## Finding the biaxial strain in the (001) plane that gives Mg4ZrSnO8 (P2/m) a chosen minimum direct gap

The question here is at which biaxial strain in the (001) plane the minimum direct gap of Mg4ZrSnO8 (P2/m) reaches 3.93 eV, to within 0.03 eV. We answer it with LAK calculations in VASP. For the structures, we used geometries relaxed with r2SCAN. Any answer must be taken from the settings that can actually be run, which are 0, +1.5, +3 and +4.5 %.

Starting at 0 %, the result is 4.50 eV. The first run used the setting at one end of the range, and its value came out too high. That leaves only the settings on one side, so +1.5 % is tried next. It gives 4.38 eV. Since the last step fell short of the target while moving the right way, we continue to +3 %. The result is 4.17 eV. A linear estimate from the last two runs gives about +4.7 %. The nearest setting we can use is +4.5 %, and it yields 3.94 eV. This meets the target of 3.93 eV within the tolerance, so no further runs are needed.